At which pressure does the density of Mn3Si (Pm-3n) reach 7.60 g/cm³, within 0.01 g/cm³? Calculations with PBEsol in VASP answer this. The available settings are 0, 2, 4, 6 and 8 GPa. No others can be used.

First, a run at 0 GPa. It gives 7.54 g/cm³. The current result is too low. Because pressure raises the density, the search turned to 4 GPa, which gave 7.65 g/cm³.

A straight line through the last two runs reaches the target at about 2.2 GPa. The nearest available setting is 2 GPa. It gives 7.60 g/cm³. The result lies within the tolerance. No further runs are needed.